The question is which of 10 crystals of three elements has a formation energy of -0.41 eV/atom, within 0.10 eV/atom. We calculate the formation energy one candidate at a time with SevenNet-0+D3(BJ) in SevenNet 0.13.0. For each candidate, the mean nearest-neighbour distance from earlier calculations is listed below.

| candidate | structure | mean nearest-neighbour distance (Å) |
|---|---|---|
| GaIn3O6 | R-3 | 2.0701 |
| LiNbS3 | R3c | 2.3434 |
| ZrTi3S8 | Cm | 2.3328 |
| VCu3Se4 | P-43m | 2.3716 |
| ZrTiO4 | Pmmm | 2.0102 |
| In2SeS | P-6m2 | 2.5976 |
| MgTiO3 | R3c | 1.8972 |
| NaSbO3 | R-3 | 2.0629 |
| TaNbSb2 | Pc | 2.7757 |
| SnSiO4 | Imm2 | 1.6998 |

The choice is guided by earlier results for crystals of three elements, where a larger mean nearest-neighbour distance usually came with a higher formation energy.

1. We start with GaIn3O6. Its formation energy is -1.72 eV/atom.
2. Too low. Next is VCu3Se4, whose mean nearest-neighbour distance is larger at 2.3716 Å, and it gives -0.40 eV/atom.

That matches the target of -0.41 eV/atom, and the search ends with this crystal.